**Which of the crystals of space group Fd-3m has the wanted elastic constant C11**

We look for a crystal among 11 crystals of space group Fd-3m with an elastic constant C11 of 236.47 GPa. A result within 10.00 GPa counts. Each candidate is calculated on its own with MACE-MPA-0 in MACE 0.3.16. The following table gives the formation energy of every candidate, taken from earlier calculations.

```
candidate	formation energy (eV/atom)
CsAlS2	-1.07
Co3Se4	-0.29
Sn2As2O7	-1.26
Lu2Ti2O7	-3.51
RbOs2S6	-0.18
Cd2Bi2O7	-1.04
SnS2	-0.39
CsAlSe2	-0.84
Cd2As2O7	-1.29
Ta2Ge2O7	-2.28
Hg2Ir2O7	-0.76
```

Earlier results for crystals of space group Fd-3m show a trend. Those with a higher formation energy mostly have a lower elastic constant C11. I used this to choose the next candidate. First we calculate CsAlS2. It gives 41.02 GPa. This is too low. So we pick a crystal with a lower formation energy: Ta2Ge2O7, with −2.28 eV/atom. It gives 237.46 GPa. That matches the target of 236.47 GPa within the tolerance. The search ends with this crystal.